For NbBiC2 (P6_3mc), the pressure giving a lattice parameter c of 14.0752 Å within 0.0200 Å is located by calculations with PBE+D3(BJ) in VASP. Calculations are available only at the following settings: 0, 0.5, 1 and 2 GPa.

The first run, at 0 GPa, gives 14.2173 Å. It is known that pressure usually shortens the lattice parameters. As the value was too high, the search moved to 1 GPa, and the result was 14.0212 Å. The linear estimate from the last two runs is about 0.72 GPa. The run is made at 0.5 GPa, the nearest available setting, and gives 14.1124 Å. The search ends without a match. The settings 0.5 GPa and 1 GPa are adjacent, and their results bracket the target of 14.0752 Å, yet both fall outside the tolerance. The closest result, 14.1124 Å, belongs to 0.5 GPa. A straight line between the two results meets the target at approximately 0.70 GPa.